At which strain along [001] under uniaxial stress does the uniaxial stress of FeCo3Ni3Pd (P-4m2) come to 0.941 GPa, within 0.200 GPa? This is found out here by a series of calculations with EAM, carried out in LAMMPS. For this question, the settings at which runs can be carried out are -2.4, -1.2, +1.2 and +2.4 %, and no others.

At -2.4 %, the first run gives -1.411 GPa. So far the result is too low. It is known that more stretching needs more tensile stress. Accordingly, -1.2 % is tried next, and -0.734 GPa is obtained. Since the last step was in the right direction but too short, the next run is made at +1.2 %, further along. It gives 1.049 GPa. The result is close enough to the target, 0.941 GPa, and no further runs are needed. In total, three runs were made.